**In search of the right biaxial strain in the (110) plane: the mean nearest-neighbour distance of Sn (diamond)**

My question here is simple: what biaxial strain in the (110) plane brings the mean nearest-neighbour distance of Sn (diamond) to 2.8325 Å, give or take 0.0010 Å? To find out, I ran PBEsol calculations in SIESTA. I could only run the calculations at -0.8, 0, +0.8 and +1.6 %, so the answer has to come from those settings.

At 0 %, the result is 2.8449 Å.

So far the value was too high. It is well established that stretching a crystal usually moves its atoms apart, so the next setting to try was -0.8 %, and it gave 2.8323 Å.

This is within the tolerance, so the search is over.

Between the runs, an interpolation puts the exact value of 2.8325 Å at roughly -0.787 %.